This search looks for the biaxial strain in the (11-20) plane at which LiAlO2 (R-3m) reaches a minimum direct gap of 6.35 eV, within 0.01 eV. I ran the calculations with PBEsol in CP2K. In this setup, runs are possible only at -0.5, 0, +0.5 and +1 %.

The first run, at 0 %, gave 6.29 eV.

With the value too low and only one run done, I chose +0.5 % as a probe. It gave 6.19 eV.

The linear estimate from the two latest runs is −0.30 %. Taking the nearest setting, −0.5 %, I obtained 6.35 eV.

The result lies within the tolerance of the target, so no further runs are needed.

All of the runs above are summarized in the following table, in chronological order.

| strain (%) | minimum direct gap (eV) |
|---|---|
| 0 | 6.29 |
| 0.5 | 6.19 |
| −0.5 | 6.35 |